For BaCu2O2 (I4_1/amd), the strain along [001] under uniaxial stress is varied until the calculated minimum direct gap equals 1.844 eV within 0.010 eV. All runs use r2SCAN in VASP. Calculations are available only at the following settings: 0, +1, +2 and +3 %.

At 0 %, the initial run gives 1.653 eV.

With the first run at the limit of the range giving too low a value, the remaining settings all lie on one side of it. Of these, +2 % is taken next. The result is 1.838 eV. The result is close enough to the target, and the search stops after two runs.